Using the unnamed code with PBEsol, we screen 8 crystals that contain lanthanum one by one for a density of 8.4 g/cm³ within 0.1 g/cm³. The mean atomic mass, already known, is listed for each candidate:

| candidate | structure | mean atomic mass (u) |
|---|---|---|
| Ca3La3Pb2 | R-3m | 118.92 |
| LaAlGe | P-6m2 | 79.51 |
| LaAg2 | Imma | 118.22 |
| La2ScTiO6 | P4/mmm | 46.66 |
| NaLaZr2O6 | Imm2 | 44.03 |
| LaBiTeO2 | I4mm | 101.50 |
| LaGa2BiO6 | I-42m | 58.33 |
| LaRh2Si2 | I4/mmm | 80.18 |

Earlier results show that crystals that contain lanthanum with a higher mean atomic mass mostly have a higher density. The selection follows this trend.

For LaBiTeO2, the first candidate, the density is 8.2 g/cm³.

Since the value lies below the target, we turn to LaAg2, whose mean atomic mass is higher at 118.22 u. It gives 8.4 g/cm³.

This crystal fulfils the requirement, and the search is complete after two runs.